A target maximum zone-centre phonon frequency without LO shift among crystals of space group Cmmm that contain oxygen

Aim: among 15 crystals of space group Cmmm that contain oxygen, find one with a maximum zone-centre phonon frequency without LO shift of 826 cm⁻¹, within 8 cm⁻¹. Candidates are calculated one by one with PBE in CP2K.

Earlier calculations already provide the volumes per atom of the candidates, shown here:

| candidate | volume per atom (Å³) |
|---|---|
| YTaO4 | 13.38 |
| HfTiO4 | 11.60 |
| ZrSnO4 | 13.10 |
| GeSn3O8 | 12.06 |
| TiNbO4 | 11.37 |
| TiCO4 | 8.56 |
| HfSiO4 | 10.29 |
| RhIrO4 | 10.80 |
| TaSbO4 | 13.98 |
| BaTi3Pb2O9 | 12.79 |
| TiSiO4 | 9.36 |
| BaCa2Ti3O9 | 12.25 |
| TiGeO4 | 10.35 |
| ZrTeO4 | 14.22 |
| TaNbO4 | 11.99 |

The choice is guided by earlier results for crystals of space group Cmmm that contain oxygen: a larger volume per atom has mostly come with a lower maximum zone-centre phonon frequency without LO shift.

Starting with TiGeO4, the calculated maximum zone-centre phonon frequency without LO shift is 772 cm⁻¹. Since the result falls short of the target, the next candidate is chosen with a smaller volume per atom. This is TiSiO4, with a volume per atom of 9.36 Å³, and its calculation yields 828 cm⁻¹. The result meets the target of 826 cm⁻¹, which ends the search with this crystal.